### Selecting from crystals of space group P6_222 by their band gaps

Which of 8 crystals of space group P6_222 has a band gap of 1.6 eV, within 0.2 eV? To find out, the band gap is calculated with LDA in GPAW 26.7.0 for one candidate at a time. The crystal structures had been relaxed beforehand with PBE.

The following table gives the mean atomic mass, known already, for all candidates.

| candidate | mean atomic mass (u) |
|---|---|
| TiO2 | 27 |
| WPb2 | 199 |
| SiO2 | 20 |
| GeO2 | 35 |
| SnO2 | 50 |
| NbGe2 | 79 |
| CO2 | 15 |
| Mg2Ni | 36 |

Within crystals of space group P6_222, earlier results show the band gap mostly falling as the mean atomic mass rises, so that a higher mean atomic mass points to a smaller band gap. This guides the selection.

The first candidate is SiO2, whose band gap comes out at 5.3 eV. With the last value too high, NbGe2 is taken next, as its mean atomic mass (79 u) is higher. The calculation yields 0.0 eV. A linear estimate from the two latest results places the target near a mean atomic mass of 61 u. Among the remaining candidates, SnO2 (50 u) is closest, and its result is 1.7 eV. This crystal is the one sought, and the search ends after three runs.